We want the pressure at which CuSbI2Cl2 (P3m1) has a density of states near the Fermi level of 0.577 states/eV per atom. A deviation of up to 0.005 states/eV per atom is acceptable. The calculations use PBEsol in FLEUR. Structure relaxation was done separately, with PBE+D3(BJ). Runs are available only at 0, 1, 2 and 3 GPa.

First run: at 0 GPa, the result is 0.604 states/eV per atom.

The first run used an extreme setting. Its value is too high. Only settings on one side remain. The next run uses 2 GPa. It gives 0.543 states/eV per atom.

Fitting a straight line to the last two runs gives about 0.9 GPa. So the next run is at 1 GPa. It gives 0.574 states/eV per atom.

The target was 0.577 states/eV per atom. This result lies within the tolerance, so we stop after three runs.